Finding the share of Ga replaced by Sc at which AlGa3O6 (R3) reaches a set density

At which share of Ga replaced by Sc does the density of AlGa3O6 (R3) reach 5.2 g/cm³, within 0.1 g/cm³? We answer this with TPSS calculations in VASP 6.6.1. Only the settings 0, 33.3, 66.7 and 100 % are available, so the search is limited to these values.

The search opens with a run at 66.7 %, which gives 4.5 g/cm³.

Too low so far. To learn which way to move, we add a run at 33.3 %, which gives 5.1 g/cm³.

That result is close enough to the target of 5.2 g/cm³, and we stop after two runs.